How to screen crystals of space group P3m1 that contain nitrogen for a target lattice parameter a

This search goes through 12 crystals of space group P3m1 that contain nitrogen to find one with a lattice parameter a of 2.9467 Å, within 0.0200 Å. The lattice parameter a is calculated with rev-vdW-DF2 in VASP, one candidate at a time. As a starting point, the known mean atomic mass of every candidate is listed in the table below.

```
candidate,mean atomic mass (u)
AlB5PN5,15
Ga2In2SbN3,67
CuBiNF,76
Al3In3Sb2N4,60
AlInB2N4,27
Al2B4P3N3,19
Al4In2SbN5,44
Ta4MoN4Cl4,78
Al4B2Sb3N3,45
VPbAsN,87
Al2In2SbN3,56
Al2Ga2AsN3,39
```

Here a trend helps: among crystals of space group P3m1 that contain nitrogen, a higher mean atomic mass mostly goes with a larger lattice parameter a, according to earlier results. This guides which candidate to try next.

Starting with AlB5PN5, the calculation yields 2.6046 Å. That falls short, so the next candidate is Al3In3Sb2N4, with a higher mean atomic mass of 60 u. Its result is 3.2152 Å. Next, we draw a straight line through the last two results. It meets the target near a mean atomic mass of 40 u, so we take Al2Ga2AsN3, the closest remaining candidate at 39 u, and get 3.1112 Å. That is too high, so next is a crystal with a lower mean atomic mass: Al2B4P3N3, at 19 u. It gives 2.9445 Å. This crystal matches the target, which ends the search after four runs.